## Selecting from crystals that contain molybdenum a crystal of given elastic constant C33

Among 14 crystals that contain molybdenum, we seek one whose elastic constant C33 is 56.8 GPa within 0.8 GPa, calculating candidates one by one with PET-OMat-S+D3(BJ) in UPET. For each candidate the formation energy has been computed before, and the results are set out here.

| candidate | structure | formation energy (eV/atom) |
|---|---|---|
| Mo4Te3Se5 | P3m1 | -0.5108 |
| WMoTe2S2 | P-6m2 | -0.4798 |
| WMoTe2Se2 | P-6m2 | -0.3577 |
| Mo4Te2Se3S3 | P3m1 | -0.6650 |
| Mo4Te4Se3S | P3m1 | -0.4878 |
| MoSeS | P-3m1 | -0.8410 |
| MoTeS | R3m | -0.6029 |
| Mo4Te3Se4S | P3m1 | -0.5442 |
| WMoTe4 | P-6m2 | -0.1811 |
| MoSe2 | P6_3/mmc | -0.6836 |
| MoSeS | R3m | -0.8446 |
| W2Mo2Te3Se5 | P3m1 | -0.4340 |
| MoTeSe | P-6m2 | -0.4589 |
| Mo2TeSeS2 | R3m | -0.7133 |

The choice is guided by earlier results for crystals that contain molybdenum, in which the elastic constant C33 is mostly higher where the formation energy is higher. We begin with WMoTe4, which gives 69.7 GPa. The value lies above the target, and W2Mo2Te3Se5, whose formation energy of -0.4340 eV/atom is lower, is tried next. The result is 67.0 GPa. As the result exceeds the target, the next candidate should have a lower formation energy. Mo4Te2Se3S3, with -0.6650 eV/atom, yields 57.8 GPa. The two most recent results, taken as lying on a straight line, indicate a formation energy of approximately -0.6901 eV/atom. MoSe2, with -0.6836 eV/atom, is closest to this and yields 60.1 GPa. The calculation for MoSe2 runs counter to the rule of thumb and takes the result further from the target. Clearly, the formation energy is not the whole story, and the search continues. The next candidate, Mo2TeSeS2, has a lower formation energy, namely -0.7133 eV/atom, since the last result was too high. Its value is 57.3 GPa. The target of 56.8 GPa is matched to within the tolerance, and the search among the crystals stops here.